### Dependence of the density of Hf2TiNbN4 (Pmmm) on biaxial strain in the (100) plane

At what biaxial strain in the (100) plane does Hf2TiNbN4 (Pmmm) have a density of 10.86 g/cm³, within 0.03 g/cm³? Calculations with PBEsol in Quantum ESPRESSO answer this. Of all possible settings, only -2, -1, 0, +1 and +2 % are covered by calculations.

The first run, at 0 %, gives 10.75 g/cm³. So far the result is too low, and stretching a crystal usually lowers its density. The search therefore moves to -2 %, which gives 11.02 g/cm³. Drawing a straight line through the two latest results puts the target near -0.8 %. At -1 %, the nearest setting, the result is 10.88 g/cm³. Here the result is close enough to 10.86 g/cm³ to fall within the tolerance, which ends the search.